Search over pressure for a target density in Al4SnC2 (R3m)

The task was to find the pressure at which the density of Al4SnC2 (R3m) reached 4.04 g/cm³, within 0.02 g/cm³. This was determined with LDA calculations in SIESTA 5.4.2. No runs could be made outside the settings 0, 2, 4 and 8 GPa.

At 0 GPa, the initial run yielded 3.95 g/cm³. The last result was too low. The next setting, 4 GPa, was chosen on the side indicated by the fact that pressure raises the density. It gave 4.11 g/cm³. By linear estimate from the two latest runs, the target lay near 2.2 GPa. The next run used 2 GPa and gave 4.04 g/cm³. The tolerance was met, and the search ended here.